Calculations with PBE in VASP are used to find, among 11 crystals of space group Im-3, one whose formation energy is -0.197 eV/atom within 0.040 eV/atom. Candidates are taken one at a time.

For every candidate, the mean atomic mass is known in advance:

```
candidate,mean atomic mass (u)
BaCu3Ru4O12,46
Co4SnSb12,107
NdFe4Sb12,108
TmNi4Ge12,75
CaCu3Ru4O12,41
Y12Co6Pb,86
Tb12Mn6Pb,129
SrCu3Ru4O12,44
Al12W,39
LaMn4Bi12,169
LaRu4P12,54
```

Earlier results for crystals of space group Im-3 show that those with a higher mean atomic mass mostly have a higher formation energy. This trend, which holds for crystals of space group Im-3, guides the choice of candidates.

The first calculation, for SrCu3Ru4O12, yields -1.087 eV/atom.

Too low, so the search moves to a higher mean atomic mass. Tb12Mn6Pb, at 129 u, yields 0.037 eV/atom.

On a straight line through the two latest results, the target corresponds to a mean atomic mass of about 111 u. Among the remaining candidates NdFe4Sb12 is nearest, with 108 u. Its value is -0.193 eV/atom.

The search therefore ends here, after three runs, with this crystal as the answer.